Calculations with r2SCAN in the unnamed code are used to search 14 crystals of space group Pmmm for one with a minimum direct gap of 1.84 eV, within 0.10 eV. Only one candidate is calculated at a time.

For each candidate, the formation energy has been calculated previously. These values are collected in the table.

```json
[
  {"candidate": "ZrHfTi2O8", "formation energy (eV/atom)": -3.4600},
  {"candidate": "BaSrZrPbO6", "formation energy (eV/atom)": -2.7239},
  {"candidate": "TiGeO4", "formation energy (eV/atom)": -2.5535},
  {"candidate": "Ca3GeSe4", "formation energy (eV/atom)": -1.7428},
  {"candidate": "BaZrHfPbO6", "formation energy (eV/atom)": -3.1582},
  {"candidate": "Ca3SnSe4", "formation energy (eV/atom)": -1.8238},
  {"candidate": "Zr3SiO8", "formation energy (eV/atom)": -3.0949},
  {"candidate": "HfSiGe2O8", "formation energy (eV/atom)": -2.3996},
  {"candidate": "SrHfSnPbO6", "formation energy (eV/atom)": -2.5983},
  {"candidate": "Ca3PbSe4", "formation energy (eV/atom)": -1.8969},
  {"candidate": "BaSrHfTiO6", "formation energy (eV/atom)": -3.5182},
  {"candidate": "Ti2Pb2N3F3", "formation energy (eV/atom)": -1.6254},
  {"candidate": "Zr3GeO8", "formation energy (eV/atom)": -2.9747},
  {"candidate": "BaSrHfSnO6", "formation energy (eV/atom)": -3.0577}
]
```

Earlier results for crystals of space group Pmmm show a tendency for a higher formation energy to go with a smaller minimum direct gap, and this tendency guides the search. For Ti2Pb2N3F3, taken first, the minimum direct gap comes out as 0.21 eV. This is too low, so a crystal with a lower formation energy is taken next: TiGeO4, whose formation energy is -2.5535 eV/atom. It gives 1.90 eV. For TiGeO4, a value of 1.90 eV is found, which meets the target. The search is therefore complete after two runs.